**Determination of the strain along [0001] under uniaxial stress that yields a target transverse strain in ScTiC2 (R-3m)**

The question addressed here is at which strain along [0001] under uniaxial stress the transverse strain of ScTiC2 (R-3m) reaches 0.56 %, within 0.06 %. It is answered by PBE calculations in SIESTA 5.4.2. Runs can be performed at -2, -1, +1 and +2 % and at no other settings.

The search begins at -1 %, where the value is 0.29 %.
The current value is too low. It is known that a crystal that is stretched in one direction usually shrinks across it. The search therefore moves to -2 %, which yields 0.59 %.
The result is within the tolerance, so the search is complete after two runs.
If the runs are interpolated, exactly 0.56 % is reached at roughly -1.90 %.